Which of 14 crystals that contain aluminium has a longitudinal speed of sound of 4.058 km/s, within 0.200 km/s? The candidates were calculated one at a time with SevenNet-l3i5 in SevenNet 0.13.0 to answer this.

Earlier calculations give the volume per atom of every candidate, and these values are collected in the following table.

\begin{tabular}{lr}
\hline
candidate & volume per atom (Å³) \\
\hline
Al2GaF9 (P4/mmm) & 12.7 \\
AlIrO4 (I4\_1md) & 10.1 \\
Al2Ni2Cu3Ag (Pmm2) & 12.8 \\
TiAlBi2O6 (P4/mmm) & 11.6 \\
AlGaIn4Bi4P2 (C222) & 33.3 \\
Al5GaN6 (R3) & 10.8 \\
Al4NiCu (P4/mmm) & 15.9 \\
AlSb (zinc blende) & 30.3 \\
Al5GaSb3As3 (Pm) & 27.1 \\
AlBAs2 (R3m) & 18.9 \\
Sc2AlGaInN5 (C2/m) & 10.9 \\
LaAl2BiO6 (Fm-3m) & 11.0 \\
Ti4AlN5 (R-3m) & 9.5 \\
Al3NiCu (P3m1) & 14.3 \\
\hline
\end{tabular}

Among crystals that contain aluminium, a larger volume per atom has mostly gone along with a lower longitudinal speed of sound in earlier results, which served as a guide in this search.

Starting with AlIrO4, the calculation yields 7.014 km/s. The value is too high, which points to a crystal with a larger volume per atom, and Al5GaSb3As3, whose volume per atom is 27.1 Å³, yields 4.660 km/s. Drawing a straight line through the last two points gives a volume per atom of roughly 31.4 Å³ for the target, and the nearest remaining candidate, AlSb (30.3 Å³), yields 4.081 km/s. The value is close enough to 4.058 km/s to identify this crystal as the one sought, after three runs.